# A search by electron affinity among films with (010) faces

Which of these 8 films with (010) faces has an electron affinity of 3.14 eV, within 0.06 eV? Each candidate is calculated in turn, with optB88-vdW in VASP. A relaxation with PBEsol preceded these calculations.

Below is the band gap for each candidate, taken from earlier calculations.

```
candidate         crystal structure    film  band gap (eV)
AlGa2As3(010)                  Imm2   6.0 Å            0.3
Sn2TeS(010)                      Cm   8.5 Å            0.7
Sc2InN3(010)                   Immm   9.1 Å            1.2
AlBN2(010)                       Cm   6.8 Å            1.8
Ge5Te2Se2S(010)                  Cm   4.0 Å            1.4
In3As2P(010)                   Imm2  19.2 Å            0.5
Al2In3SbAs4(010)                 Cm   8.5 Å            1.1
GeSnTeSe(010)                   R3m   6.3 Å            0.4
```

Earlier results for films with (010) faces show a trend. Those with a larger band gap mostly have a smaller electron affinity. This guides the choice. Sn2TeS(010) is calculated first. It gives 4.05 eV. Since the result is too high, the next candidate has a larger band gap. This is Sc2InN3(010), with 1.2 eV. Its result: 3.13 eV. The result is within the tolerance. The search ends with this crystal.